The question was which of 10 crystals of three elements has an effective hole mass of 0.31 mₑ, to within 0.04 mₑ. I calculated the effective hole mass for one candidate at a time with rev-vdW-DF2 in VASP.

The candidates' minimum direct gaps, from calculations done earlier, are set out in this table:

```
candidate          minimum direct gap (eV)
PtSn2S6 (C2/m)                        1.41
WMoO4 (P-3m1)                         1.23
MoTeSe (P6_3mc)                       1.24
HfSn4Se10 (P-3m1)                     0.75
PtSn4S10 (P-3m1)                      1.45
Pb2Bi2Se5 (P-3m1)                     0.35
Al2TeSe (P6_3mc)                      1.21
ZnHgS2 (P-3m1)                        0.45
MgPbO2 (Amm2)                         1.28
BaTiO3 (P4mm)                         2.21
```

Among crystals of three elements, a larger minimum direct gap usually goes with a larger effective hole mass, at least in earlier results. That steered which candidates I picked.

1. The search began with PtSn2S6, giving 0.54 mₑ.
2. With the result too high, I turned to Al2TeSe, which has a smaller minimum direct gap (1.21 eV), and obtained 0.33 mₑ.

So this is the crystal in question, and the search ended after two runs.